Among 10 crystals of space group R-3m that contain oxygen, one with a minimum direct gap of 1.592 eV (tolerance 0.080 eV) is sought. Each candidate is calculated in turn with PBE in CP2K.

Formation energy for each candidate, from earlier calculations:

| candidate | formation energy (eV/atom) |
|---|---|
| TiSiO4 | -2.79 |
| KLi6BiO6 | -1.67 |
| Rb2Al2SO3 | -2.20 |
| Cs2Al2SO3 | -2.20 |
| ZrTiO4 | -3.04 |
| K2Al2SO3 | -2.19 |
| Ba2TeO | -1.95 |
| LuTaO4 | -3.13 |
| CsLi6BiO6 | -1.65 |
| Ba2HgB2O6 | -2.22 |

Guide: for crystals of space group R-3m that contain oxygen, earlier results show a smaller minimum direct gap mostly where the formation energy is higher.

1. The first candidate is TiSiO4, with a minimum direct gap of 3.241 eV.
2. Too high, hence Ba2TeO, with formation energy -1.95 eV/atom, which is higher. It gives 1.554 eV.

This crystal is therefore the answer, found after two runs.